Using VASP and r2SCAN, we sought the biaxial strain in the (0001) plane at which the band gap of SiO2 (P3_221) comes to 6.62 eV, with a tolerance of 0.01 eV. No setting other than -1, -0.5, 0, +0.5 and +1 % can be run.

At 0 %, the starting value is 6.59 eV.

The value is too low. With only one point, the direction is unclear, so we try +1 %, which gives 6.52 eV.

A straight line through the last two runs reaches the target near -0.43 %. The nearest available setting, -0.5 %, gives 6.62 eV.

That matches 6.62 eV within tolerance, so the search stops here, after three runs.